## Finding the strain along [1-100] under uniaxial stress that gives Ga3InTe4 (P3m1) a target mean nearest-neighbour distance

This search aims to find the strain along [1-100] under uniaxial stress at which Ga3InTe4 (P3m1) attains a mean nearest-neighbour distance of 2.665 Å, to within 0.001 Å, using rVV10 calculations in the unnamed code. Because the runs could be performed only at -1.5, -0.75, 0, +0.75 and +1.5 %, the search for the wanted value is restricted to these settings.

A first calculation at 0 % gives 2.673 Å. The value so far was too high. Because stretching a crystal usually moves its atoms apart, the next run used −0.75 %, which gave 2.669 Å.

A straight line through the last two runs reaches the target at about −1.50 %. The nearest available setting is −1.5 %, which gives 2.665 Å. That is close enough to the target of 2.665 Å, and the search is complete after three runs.